## Finding the pressure that gives AlH3 (R-3c) a target band gap

At what pressure does the band gap of AlH3 (R-3c) come to 3.912 eV, within 0.030 eV? To find out, we ran HSE06@PBE calculations in GPAW at several settings. Structure relaxation was done separately with PBE before the calculations shown here. The settings open to us are 0, 1.5, 3 and 4.5 GPa, and no runs are possible in between.

Starting from 0 GPa, the result is 3.245 eV. Since the extreme setting we began with gave a value that was too low, the search could only proceed in one direction. Running 3 GPa next gave 3.801 eV. Since the last run approached the target without reaching it, we move on to 4.5 GPa and obtain 3.902 eV. The result is within the tolerance, which completes the search after three runs.